The question for CdZnS2 (R3m) is at which strain along [0001] under uniaxial stress its band gap reaches 1.845 eV, within 0.004 eV. We answer it with r2SCAN calculations in GPAW. For this study, runs are limited to -2.4, -1.6, -0.8 and 0 %, with nothing in between.

Starting point: −1.6 %, which gives 1.869 eV. That is too high, and one run does not show which way to move, so the second run goes at −0.8 %. It gives 1.843 eV. Good enough: it is inside the tolerance band around 1.845 eV, so no further runs are needed. Interpolated between runs, the setting for exactly 1.845 eV comes to about −0.862 %.